**AlGa2InO6 (Cm): the biaxial strain in the (010) plane required for a given minimum direct gap**

For AlGa2InO6 (Cm), the biaxial strain in the (010) plane was sought at which the minimum direct gap equals 3.731 eV, within 0.010 eV. The answer was obtained from HSE06@PBE calculations in GPAW. All structures used here had first been relaxed with PBEsol. The answer has to be looked for among -1.5, -0.75, 0, +0.75 and +1.5 %, since runs are possible at these settings only.

A first run was made at -1.5 % and gave 3.753 eV. Since the first run already used an extreme setting and its value came out too high, the search could only continue in one direction. The next run was made at -0.75 %, which gave 3.698 eV. No setting was found that meets the tolerance. The target of 3.731 eV lies between the results for the neighbouring settings -1.5 % and -0.75 %, but neither is close enough. The closest is -1.5 %, with 3.753 eV. A straight line between the two results reaches the target at about -1.20 %.